Among 8 crystals of three elements, which has a bulk modulus of 74.8 GPa, within 10.0 GPa? We calculate the bulk modulus for one candidate after another with PBEsol in VASP. For each candidate, the mean nearest-neighbour distance from earlier calculations is:

| candidate | structure | mean nearest-neighbour distance (Å) |
|---|---|---|
| HfTa3C4 | Pm-3m | 2.2384 |
| NiCu2Ag | P-3m1 | 2.5082 |
| Zn4TeSe3 | Pm-3m | 2.6914 |
| HfRuN2 | P4/mmm | 2.1902 |
| K3Cu3P2 | R-3m | 2.6525 |
| GaSbP6 | R3m | 2.3183 |
| Al3InN4 | Cm | 1.9202 |
| LuVS4 | I4_1/amd | 2.2222 |

Among crystals of three elements, a larger mean nearest-neighbour distance mostly goes with a lower bulk modulus, according to earlier results. The search uses this rule.

We begin with HfRuN2 and obtain 305.6 GPa. This result is too high. A crystal with a larger mean nearest-neighbour distance is tried next. That is Zn4TeSe3, with a mean nearest-neighbour distance of 2.6914 Å. It gives 77.5 GPa. The condition is satisfied, and the search is complete after two runs.